### Screening band gaps of crystals with the wurtzite structure

The aim is a band gap of 1.9 eV, within 0.2 eV, among 12 crystals with the wurtzite structure. Each candidate gets its own PBE calculation in SIESTA 5.4.2. Relaxation of the structures was done separately, with PBEsol, ahead of these runs.

For guidance, the table gives the known mean atomic mass of every candidate.

```
candidate  mean atomic mass (u)
GaN                       41.87
NbN                       53.46
ZnTe                      96.49
HgTe                     164.09
MgTe                      75.95
BN                        12.41
InSb                     118.29
TaAs                     127.94
AlN                       20.49
SiC                       20.05
AlAs                      50.95
TaN                       97.48
```

Earlier results for crystals with the wurtzite structure show that those with a higher mean atomic mass mostly have a smaller band gap. This guides the choice among the candidates. First candidate: HgTe, with a band gap of 0.0 eV. Since this falls short, a candidate with a lower mean atomic mass is chosen: InSb (118.29 u), which returns 0.0 eV. Below target, so the next pick is NbN, whose mean atomic mass, 53.46 u, is lower. Result: 0.0 eV. Too low. Next is BN, which has a lower mean atomic mass (12.41 u), giving 5.3 eV. The two most recent results, joined by a straight line, point to a mean atomic mass of roughly 38.74 u. GaN, with 41.87 u, is the nearest remaining candidate, and its calculation gave 2.0 eV. Close enough to 1.9 eV. This crystal is the one, found after five runs.